The task: find the biaxial strain in the (0001) plane at which TiNbAlC (P-3m1) has a mean nearest-neighbour distance of 2.3203 Å, give or take 0.0008 Å. Calculations with PET-MAD-S 1.6, run in UPET 0.3.1, will answer it. Keep in mind that runs can only be done at the following settings: -0.75, 0, +0.75 and +1.5 %.

Starting at +0.75 %, the result is 2.3300 Å. So far the value is too high. Since stretching a crystal usually moves its atoms apart, the next setting should lie on the side this points to, so we try -0.75 %. It gives 2.3205 Å. Since this lies within the tolerance, no further runs are needed.